### Which biaxial strain in the (001) plane gives the wanted strain normal to the plane for In3Bi2Sb (Pmm2)

This search looks for the biaxial strain in the (001) plane that gives In3Bi2Sb (Pmm2) a strain normal to the plane of 1.51 %. The tolerance is 0.30 %. Each run uses PBEsol in VASP 6.6.1. The search is limited to -2, -1, +1 and +2 %. Runs cannot be made at any other setting.

A first calculation at -2 % gives 3.03 %.

So far the result is too high. Since a crystal that is stretched in a plane usually gets thinner across it, the search moves to -1 %. That run gives 1.45 %.

The result meets the target of 1.51 % within the tolerance. The search stops after two runs.